The aim is to find which of 10 crystals that contain phosphorus has a bulk modulus of 75 GPa, within 2 GPa. The bulk modulus is calculated with PET-OMAD-S in UPET 0.3.1, one candidate at a time. For each candidate, the mean nearest-neighbour distance has already been calculated. These values are given in the table that follows.

| candidate | mean nearest-neighbour distance (Å) |
|---|---|
| Al2InSbP2 (Cm) | 2.439 |
| Ga3AsP2 (I-4m2) | 2.376 |
| AlGa2InP4 (I-42m) | 2.384 |
| Al3SbAsP (Imm2) | 2.464 |
| B4Sb3P (P-43m) | 2.100 |
| InB5P6 (Cm) | 1.997 |
| Ga4SbAs2P (R3m) | 2.441 |
| Al5InP3N3 (P3m1) | 2.078 |
| AlGaIn4As5P (Cm) | 2.524 |
| B4Sb2AsP (R3m) | 2.070 |

For crystals that contain phosphorus, earlier results show a general trend: where the mean nearest-neighbour distance is larger, the bulk modulus is mostly lower. This trend guides the choice.

The calculation for InB5P6, the first candidate, gives 136 GPa. The result lies above the target, so the search turns to Al2InSbP2, whose mean nearest-neighbour distance of 2.439 Å is larger. Its calculated value is 65 GPa. A linear estimate from the last two results suggests a mean nearest-neighbour distance of roughly 2.377 Å. The closest remaining candidate is Ga3AsP2 (2.376 Å), which yields 73 GPa. Since this result is within the tolerance of the target value, the search among the candidates is complete.